Our aim was to find a candidate among 13 crystals that contain silicon with a Young's modulus within 8.0 GPa of 33.0 GPa. The calculations were done one crystal at a time in MACE with MACE-MPA-0. We start from the volumes per atom of the candidates, which were calculated before:

| candidate | structure | volume per atom (Å³) |
|---|---|---|
| Nb2PtSi2 | Immm | 15.19 |
| Ta6SiGe | Pm-3 | 16.43 |
| ZrHfSi2S8 | I-4m2 | 21.42 |
| TiSi2CO8 | C2 | 12.78 |
| Co3IrSi4 | Pm | 12.41 |
| CaMgSi2O6 | R-3 | 11.53 |
| SiSn3 | P-4m2 | 31.07 |
| Ni2Pd2SiGe | P-6m2 | 13.10 |
| Si9Ge2Sn | P31m | 22.03 |
| Ba2SiGeO6 | P2_1 | 17.31 |
| HfTiSi8C10 | Cm | 11.30 |
| NiPdSiGe | Pmc2_1 | 14.17 |
| SiC | zinc blende | 10.55 |

Among crystals that contain silicon, earlier results show that a lower Young's modulus is mostly found where the volume per atom is larger. This guided our choice.

First we calculated Ni2Pd2SiGe: 122.5 GPa.

This is higher than we want, so we went to Ba2SiGeO6, whose volume per atom of 17.31 Å³ is larger. We get 67.0 GPa.

A straight line through the last two results puts the target at a volume per atom of about 19.89 Å³. Of the candidates left, ZrHfSi2S8 comes nearest (21.42 Å³), and it gives 75.5 GPa.

With ZrHfSi2S8 the value moved the wrong way, even though the rule of thumb said otherwise. The volume per atom alone does not settle it, so we went on. Since the value is too high, the next candidate is Si9Ge2Sn, whose volume per atom is larger (22.03 Å³). Result: 117.1 GPa.

For Si9Ge2Sn, the result moved away from the target, against the rule of thumb, so the volume per atom is not all that counts. We carried on with the search. Being too high, this result points to a crystal with a larger volume per atom. The choice falls on SiSn3 (31.07 Å³), which yields 38.3 GPa.

So this is the crystal we were looking for.